At which biaxial strain in the (001) plane does the volume per atom of Na2CrNiF7 (Imma) reach 12.465 Å³, within 0.010 Å³? Calculations with SevenNet-l3i5+D3(BJ) in SevenNet 0.13.0 answer this. We can compute results at -1.5, -1, -0.5 and 0 %, and at no other setting.

We start at 0 %. The result is 12.681 Å³. The value so far is too high. It is known that stretching a crystal usually gives it more volume. The next run therefore used -0.5 % and gave 12.608 Å³. The last two runs define a straight line. It meets the target near -1.48 %. The nearest setting we can use is -1.5 %, which gives 12.466 Å³. This is within the tolerance, and the search ends.